### Screening crystals that contain calcium for a target Debye temperature

Target: a Debye temperature of 247.3 K, within 9.0 K, among 10 crystals that contain calcium. Each candidate is calculated in turn using PBEsol in VASP.

Earlier calculations supply the volume per atom for the candidates, tabulated here.

```
candidate   structure  volume per atom (Å³)
Ca2RuH6         Fm-3m                10.041
SrCaC2O6          R-3                13.174
Ca2TeS         P4/mmm                27.108
Ca3MgO4        P4/mmm                12.716
CaMoO4       I4_1/amd                14.767
CaCu5          P6/mmm                14.552
SrCaCu4Si4       Cmmm                16.346
CaRu2Ge2       I4/mmm                17.743
CaMgSi         P4/nmm                22.832
Ca2AsI           R-3m                29.895
```

Earlier results for crystals that contain calcium show that those with a larger volume per atom mostly have a lower Debye temperature, which guides the choice.

1. A first calculation, for Ca2TeS, gives 319.0 K.
2. As the value is above the target, Ca2AsI is chosen next for its larger volume per atom of 29.895 Å³. It yields 246.9 K.

The result is close enough to the target, and the search among crystals stops here.